The search covers 11 crystals that contain oxygen. Density is calculated successively with PBE in VASP until a value within 0.100 g/cm³ of 4.608 g/cm³ is found.

The candidates and their known mean atomic mass:

| candidate | mean atomic mass (u) |
|---|---|
| Ga3PO7 (R3m) | 32.0 |
| SrCaSn2O6 (Fm-3m) | 46.1 |
| Ni2CuO3 (I4/mmm) | 38.2 |
| CaLaTi2O6 (Fm-3m) | 37.1 |
| CsLuTi2O6 (P4/mmm) | 50.0 |
| Y2ZrO5 (Cmcm) | 43.6 |
| BaTiSnPbO6 (P4_2/mmc) | 60.7 |
| Ba3SrNb2O9 (P-3m1) | 55.3 |
| ZrTi2GeO8 (I-4m2) | 32.3 |
| TiMoBi2O8 (C2) | 57.5 |
| Hf2SiGeO8 (Pm) | 48.8 |

Earlier results for crystals that contain oxygen show that those with a higher mean atomic mass mostly have a higher density. This guides the choice of candidates.

1. The first candidate is Ba3SrNb2O9. Its density is 5.683 g/cm³.
2. The value is too high. SrCaSn2O6, whose mean atomic mass is lower at 46.1 u, is calculated next and gives 5.598 g/cm³.
3. This is too high, so a crystal with a lower mean atomic mass is next: Ni2CuO3, with 38.2 u. It gives 6.713 g/cm³.
4. The result for Ni2CuO3 moved away from the target, contrary to the rule of thumb. Mean atomic mass is therefore not the only factor. Since the value is above the target, Ga3PO7 is chosen for its lower mean atomic mass (32.0 u). Result: 4.618 g/cm³.

With 4.618 g/cm³, Ga3PO7 meets the target of 4.608 g/cm³ after four runs.